Searching among crystals of space group P-6m2 for a crystal with a prescribed Fermi velocity

Which of 11 crystals of space group P-6m2 has a Fermi velocity of 8.9 ×10⁵ m/s, to within 0.2 ×10⁵ m/s? To answer this, the Fermi velocity is calculated candidate by candidate with vdW-DF-cx, using VASP.

The following table lists the mean nearest-neighbour distance of each candidate, as known from earlier calculations.

\begin{tabular}{lr}
\hline
candidate & mean nearest-neighbour distance (Å) \\
\hline
Pd2BiSb & 2.7753 \\
ZnSnN2 & 1.9906 \\
AgAu2Sn & 2.7797 \\
TiTaN2 & 2.1745 \\
ZnSiN2 & 1.8130 \\
Cu2AgSn & 2.5283 \\
AgPd2Sn & 2.6858 \\
Ag2AuSn & 2.8895 \\
Pd2BiAs & 2.6867 \\
Pd2SnBi & 2.7649 \\
TaMoN2 & 2.1978 \\
\hline
\end{tabular}

Among crystals of space group P-6m2, a larger mean nearest-neighbour distance has in earlier results mostly gone together with a higher Fermi velocity. The search uses this to decide which candidate to try. The search starts with Ag2AuSn, whose Fermi velocity is calculated to be 11.5 ×10⁵ m/s. To bring the value down toward the target, a crystal with a smaller mean nearest-neighbour distance is chosen next: Cu2AgSn, at 2.5283 Å, which gives 8.9 ×10⁵ m/s. This crystal thus meets the target within the tolerance, which concludes the search after two runs.